Aim of this experiment: find, among 15 crystals of four elements, one with a density of 6.36 g/cm³ (tolerance 0.10 g/cm³). Method: r2SCAN in GPAW, one candidate after the other.

The following table gives the known mean atomic mass of the candidates.

```
candidate	structure	mean atomic mass (u)
Cs2RbAgF6	Fm-3m	57.3
BaSrZr2O6	Imm2	50.3
Mg3CdTe2Se2	Pmmm	74.8
Zn2Si2As3P	C2	55.3
ZnCdHgTe3	P3m1	126.9
Ba2TiSnO6	Amm2	53.7
AlCoCuW	P4mm	83.3
SrMnSbF	P4/nmm	70.8
Mg2Cu2SnSb	P-4m2	69.4
Mg4TeSeS2	Cm	46.0
LaFeAsO	P4/nmm	71.4
AlIn5As5P	Pmm2	83.9
SrSnB2O6	R-3	32.4
Na2ZnSiO4	Pc	25.4
Sc2GeSnO7	Cm	35.7
```

Among crystals of four elements, a higher mean atomic mass mostly goes with a higher density, as earlier results show. We use this to choose which candidate to calculate.

We start with SrMnSbF and obtain a density of 5.30 g/cm³. Since we are below the target, we move to a higher mean atomic mass. AlIn5As5P, at 83.9 u, gives 5.19 g/cm³. Against expectation, the value for AlIn5As5P moved away from the target. We keep in mind that the mean atomic mass is only a rough guide and carry on. We are below the target and go to a higher mean atomic mass: the calculation for ZnCdHgTe3, with a mean atomic mass of 126.9 u, yields 6.40 g/cm³. That meets the target of 6.36 g/cm³, so the search stops with this crystal.